This section seeks the biaxial strain in the (0001) plane that brings the mean nearest-neighbour distance of Zn4CdSeS4 (R3m) to 2.359 Å, within 0.001 Å. The calculations are done with PBEsol in VASP. Within this work, runs are possible at -0.75, 0, +0.75 and +1.5 % and at no other settings.

The first run, at 0 %, gives 2.349 Å.

It is known that stretching a crystal usually moves its atoms apart. With the present value too low, the next run therefore uses +0.75 %, which yields 2.354 Å.

According to a linear estimate from the last two runs, the target lies near +1.50 %. The closest available setting, +1.5 %, gives 2.359 Å.

With this value inside the tolerance, the search is complete after three runs.